## Finding a crystal with a set density among crystals that contain sulfur

Which of 10 crystals that contain sulfur reaches a density of 5.28 g/cm³, within 0.10 g/cm³? We answer this with r2SCAN+D3(BJ) in the unnamed code, calculating one candidate at a time.

We already know the mean atomic mass of every candidate, as the following table shows.

| candidate | mean atomic mass (u) |
|---|---|
| ZrHf2WSe3S5 (Pm) | 85.8 |
| MgHg4S5 (I-4m2) | 98.7 |
| SeC2S2N2 (Pnma) | 27.9 |
| CuAg2PS4 (I-4) | 54.8 |
| ZnS (R3m) | 48.7 |
| As2S3 (C2/m) | 49.2 |
| BaCaW2S8 (I-4) | 66.8 |
| ZrTiSe2S4 (Pm) | 53.2 |
| V3ReS8 (Pmm2) | 49.6 |
| TiSeS (P2/m) | 53.0 |

The search draws on a trend from earlier results: crystals that contain sulfur with a higher mean atomic mass mostly have a higher density.

The search begins with MgHg4S5, which gives 6.58 g/cm³. The result exceeds the target. We pick BaCaW2S8, with a lower mean atomic mass of 66.8 u, and obtain 4.27 g/cm³. A straight line through the last two results puts the target at a mean atomic mass of about 80.7 u. Among the remaining candidates, ZrHf2WSe3S5 comes nearest (85.8 u), and it gives 6.43 g/cm³. After three runs, the search stops with no crystal found. The results and the search rule place the mean atomic mass of the wanted crystal between 66.8 u and 85.8 u. No untried candidate lies in this interval. The nearest value comes from BaCaW2S8, with 4.27 g/cm³.